One candidate at a time, PBE calculations in the unnamed code give the volume per atom of 12 crystals of space group P6/mmm, with the aim of reaching 19.17 Å³ within 1.00 Å³.

Each candidate's mean atomic mass is known beforehand and is shown in the following table.

<table>
<tr><th>candidate</th><th>mean atomic mass (u)</th></tr>
<tr><td>K2TaO3</td><td>51.2</td></tr>
<tr><td>B3C</td><td>11.1</td></tr>
<tr><td>Ti3W2</td><td>102.3</td></tr>
<tr><td>Bi6Te</td><td>197.4</td></tr>
<tr><td>Li4BeP2</td><td>14.1</td></tr>
<tr><td>Be2SO3</td><td>16.3</td></tr>
<tr><td>Mg2ZnSe2S</td><td>50.7</td></tr>
<tr><td>CaSi2N3</td><td>23.0</td></tr>
<tr><td>Sr2Br</td><td>85.0</td></tr>
<tr><td>Hf3Ta2O</td><td>152.2</td></tr>
<tr><td>SiP5</td><td>30.5</td></tr>
<tr><td>Ti2SiGe2</td><td>53.8</td></tr>
</table>

Among crystals of space group P6/mmm, a higher mean atomic mass has mostly gone with a larger volume per atom in earlier results, and the search uses this as a guide.

For the first candidate, Ti3W2, the calculated volume per atom is 23.91 Å³. The result lies above the target. The next candidate therefore has a lower mean atomic mass: Sr2Br, at 85.0 u, which gives 49.94 Å³. With Sr2Br, the result moved in the wrong direction, so the mean atomic mass does not fully determine the outcome. The search continues from here. With the value too high, a candidate with a lower mean atomic mass follows. Li4BeP2, whose mean atomic mass is 14.1 u, gives 13.93 Å³. According to a straight line through the last two results, a mean atomic mass of about 24.4 u should meet the target. The closest of the remaining crystals is CaSi2N3, with 23.0 u, which gives 18.75 Å³. With this, the search has found the crystal it was looking for after four runs.